Among 9 crystals of space group Pna2_1, I searched for one whose band gap is 2.13 eV to within 0.09 eV. Each candidate was calculated separately with PBEsol in SIESTA. I start from the volume per atom of the candidates, which earlier calculations have already determined. The values are listed below.

```
candidate  volume per atom (Å³)
MgSiSb2                    30.5
MgGeAs2                    25.3
MgGeSb2                    31.9
MgGeP2                     22.5
Zn2NCl                     16.4
ZnGeN2                     11.4
ZnSiN2                     10.3
CdP2                       22.7
NaGaO2                     13.3
```

Earlier results for crystals of space group Pna2_1 link the two properties: a larger volume per atom mostly means a smaller band gap. I pick the candidate accordingly.

My first calculation was for NaGaO2. It gave 2.83 eV. To bring the value down, I picked Zn2NCl, with a larger volume per atom (16.4 Å³), and got 2.16 eV. This is the crystal the search was meant to find, and no further candidates need checking.